The volume per atom of TaSe2 (CdI2 type) should come to 20.113 Å³, give or take 0.030 Å³. We vary the biaxial strain in the (0001) plane and compute the volume per atom with LDA in VASP. The search is limited to -2.25, -1.5, -0.75 and 0 %. Runs at other settings are not possible.

Starting at 0 % yields 20.514 Å³.

Because stretching a crystal usually gives it more volume, a result that is too high calls for a move toward -1.5 %. That run gives 20.095 Å³. The value is close enough. The search ends after two runs.